## Setting strain along [0001] under uniaxial stress so that CdSnSb2 (P3m1) has the wanted Fermi velocity

Question: at which strain along [0001] under uniaxial stress does the Fermi velocity of CdSnSb2 (P3m1) reach 3.52 ×10⁵ m/s, within 0.01 ×10⁵ m/s? Answered with PW91 calculations in FLEUR MaX-R8.1. Before the calculations, each structure was relaxed using PBEsol. The available settings are 0, +1, +2 and +3 %, and no runs can be made at other values.

First run at 0 %: 3.44 ×10⁵ m/s. With the first run at one end of the range and its value too low, there is only one direction left to search. +2 % comes next and yields 3.59 ×10⁵ m/s. A straight line through the last two runs reaches the target at about +1.1 %. Nearest available setting: +1 %, giving 3.52 ×10⁵ m/s. That is near enough to 3.52 ×10⁵ m/s, so the search ends after three runs.